# Which of the crystals of space group C2 that contain sulfur has the longitudinal speed of sound we want

Our task is to find, among 12 crystals of space group C2 that contain sulfur, a crystal with a longitudinal speed of sound of 4.86 km/s, within 0.07 km/s. Each candidate gets its own Stillinger-Weber calculation in LAMMPS 22 Jul 2025. We know the mean nearest-neighbour distance of every candidate from earlier calculations. The table shows them.

```json
[
  {"candidate": "Cd6TeS5", "mean nearest-neighbour distance (Å)": 2.550},
  {"candidate": "Cd2HgTeSeS", "mean nearest-neighbour distance (Å)": 2.616},
  {"candidate": "Zn2Cd4Te3S3", "mean nearest-neighbour distance (Å)": 2.531},
  {"candidate": "Hg6TeS5", "mean nearest-neighbour distance (Å)": 2.559},
  {"candidate": "Zn4Te2SeS", "mean nearest-neighbour distance (Å)": 2.473},
  {"candidate": "Hg6TeSe3S2", "mean nearest-neighbour distance (Å)": 2.587},
  {"candidate": "Zn6Te2Se3S", "mean nearest-neighbour distance (Å)": 2.455},
  {"candidate": "CdHg5Te2Se2S2", "mean nearest-neighbour distance (Å)": 2.618},
  {"candidate": "Zn2Cd4TeS5", "mean nearest-neighbour distance (Å)": 2.457},
  {"candidate": "Zn4Hg2Te4SeS", "mean nearest-neighbour distance (Å)": 2.550},
  {"candidate": "Zn6TeSe3S2", "mean nearest-neighbour distance (Å)": 2.415},
  {"candidate": "Zn2Cd4Te4SeS", "mean nearest-neighbour distance (Å)": 2.615}
]
```

Earlier results for crystals of space group C2 that contain sulfur show that those with a larger mean nearest-neighbour distance mostly have a lower longitudinal speed of sound. We use that to pick which candidate to try.

We try Zn6TeSe3S2 first and find 4.94 km/s.

That is too high, so we pick a crystal with a larger mean nearest-neighbour distance: Zn2Cd4TeS5, at 2.457 Å, which gives 4.85 km/s.

This crystal meets 4.86 km/s, and we need to look no further.